Among 12 crystals of space group Cm, one with a mean nearest-neighbour distance of 2.472 Å within 0.010 Å is sought. Each candidate is calculated separately using PBE+D3(BJ) in the unnamed code.

The mean atomic mass of each candidate is already known and is listed below.

| candidate | mean atomic mass (u) |
|---|---|
| HfW2Se2S4 | 92.5 |
| VWMo2S8 | 56.9 |
| Ga6Se5S | 70.4 |
| TaNbWSe4S2 | 93.1 |
| Al2Ga4Tl6Se9S3 | 98.6 |
| Be2IBr3 | 64.1 |
| Ga6TeSe2S3 | 66.7 |
| Sn3Se5S | 87.0 |
| Ga3Au3TeSe5 | 110.2 |
| Hf3SeS5 | 86.1 |
| ZrHfTe2Se2 | 113.8 |
| W2MoSe2S4 | 83.3 |

Earlier results for crystals of space group Cm show that those with a higher mean atomic mass mostly have a larger mean nearest-neighbour distance. This was used to guide the choice. The search begins with TaNbWSe4S2, which gives 2.490 Å. The result is too high, so a crystal with a lower mean atomic mass is chosen next: HfW2Se2S4, with 92.5 u. It gives 2.472 Å. With this result the search is complete: this crystal is the one required.